**Finding the pressure that gives RbGeI3 (cubic perovskite) the band gap I want**

Which pressure brings the band gap of RbGeI3 (cubic perovskite) to 0.48 eV, within 0.02 eV, can be answered with r2SCAN calculations in the unnamed plane-wave code, and that is what was done here. Only 0, 0.5, 1, 1.5 and 2 GPa are available as settings for the runs.

Starting at 0 GPa, the calculation yields 0.57 eV.

The first run used the setting at the very end of the range, and its result was too high, so the search continued with the settings on the only side left, beginning with 0.5 GPa. It gave 0.47 eV.

That meets the target within the tolerance, so we can stop here.